For MgZn2O3 (I-4m2), the aim is a mean nearest-neighbour distance of 1.9698 Å, within 0.0006 Å. The question is what biaxial strain in the (100) plane gets there, and rigid-ion Morse calculations in LAMMPS answer it. The search is confined to -0.5, 0, +0.5 and +1 %, as these are the only settings at which runs can be made.

A first calculation is made at 0 %. It returns 1.9680 Å. It is well established that stretching a crystal usually moves its atoms apart. Given that the current value is too low, +1 % is the natural next choice, and it yields 1.9741 Å.

Going by a straight line through the last two runs, the target should be near +0.30 %. The nearest setting, +0.5 %, produces 1.9711 Å. The two neighbouring settings 0 % and +0.5 % straddle the target of 1.9698 Å, but neither result is close enough to count. The smaller miss belongs to +0.5 %, with 1.9711 Å. Joining the two results with a straight line puts the target at about +0.29 %.